At which biaxial strain in the (0001) plane does the volume per atom of In2AsN (P3m1) reach 21.427 Å³, within 0.030 Å³? PBEsol calculations in Quantum ESPRESSO 7.5 answer this. You can run the calculation at -1, -0.5, 0, +0.5 and +1 %, but at no other setting.

The first run, at 0 %, gives 21.279 Å³. The current result is too low. Because stretching a crystal usually gives it more volume, the step goes to +0.5 %. It gives 21.419 Å³. The result is close enough to 21.427 Å³, and the search ends here.